**A search among films with (100) faces for a chosen minimum direct gap**

I sought, among 10 films with (100) faces, a crystal with a minimum direct gap of 2.033 eV within 0.090 eV. The minimum direct gap was computed with PBE in the unnamed plane-wave code, one candidate at a time. The table below gives the mean nearest-neighbour distance for each candidate, as obtained in earlier calculations.

\begin{tabular}{lrrr}
\hline
candidate & crystal structure & film & mean nearest-neighbour distance (Å) \\
\hline
ScPO4(100) & I-4 & 14.3 Å & 1.6060 \\
Sn4PbTe4Se(100) & I4mm & 6.8 Å & 2.8719 \\
La4S3N2(100) & Pnnm & 6.8 Å & 2.5171 \\
HgCdSe2(100) & Pmn2\_1 & 11.0 Å & 2.6454 \\
Al2BN3(100) & Cmc2\_1 & 13.4 Å & 1.6946 \\
Li3AgBrCl3(100) & I4mm & 5.2 Å & 2.4339 \\
SiGeO4(100) & Cmmm & 9.2 Å & 1.7837 \\
AuPS4(100) & I-4 & 16.4 Å & 2.1218 \\
SrTiO3(100) & I4/mcm & 8.3 Å & 2.0099 \\
Sc4Se2SO3(100) & C2 & 4.4 Å & 2.1696 \\
\hline
\end{tabular}

For films with (100) faces, previous results indicate that the minimum direct gap is mostly smaller when the mean nearest-neighbour distance is larger. This tells me which candidate to take next. The search starts with Sn4PbTe4Se(100). Its minimum direct gap is 0.634 eV. This is too low, so I turned to a crystal with a smaller mean nearest-neighbour distance: Li3AgBrCl3(100), whose mean nearest-neighbour distance is 2.4339 Å. It gives 3.566 eV. A straight line through the last two results puts the target at a mean nearest-neighbour distance of about 2.6629 Å. Of the remaining candidates, HgCdSe2(100) comes nearest, at 2.6454 Å, and it gives 0.894 eV. The straight line through the previous two points meets the target at a mean nearest-neighbour distance near 2.5552 Å. I chose La4S3N2(100), at 2.5171 Å, as the nearest remaining candidate and found 1.977 eV. This crystal is the one sought, and four runs were enough to find it.